### Search over biaxial strain in the (001) plane for a target density in MgCo3Ni3Sn6 (Cmm2)

For MgCo3Ni3Sn6 (Cmm2) we set out to find the biaxial strain in the (001) plane at which its density reaches 8.25 g/cm³, within 0.02 g/cm³, by calculation with PET-OMat-S in UPET. Only the settings -1.6, -0.8, 0, +0.8 and +1.6 % were available for runs, and no values between them have been computed.

A first run at 0 % yielded 8.45 g/cm³.

Since stretching a crystal usually lowers its density, and the value found so far was too high, the search shifted to +0.8 %, where the result was 8.36 g/cm³.

A linear estimate from the latest two points places the target at roughly +1.78 %, and the run at the nearest setting, +1.6 %, returned 8.26 g/cm³.

This lies within the tolerance, so the search ended here after three runs.

The table below lists all runs described so far, in the order in which they were made.

```
strain (%)  density (g/cm³)
0                      8.45
0.8                    8.36
1.6                    8.26
```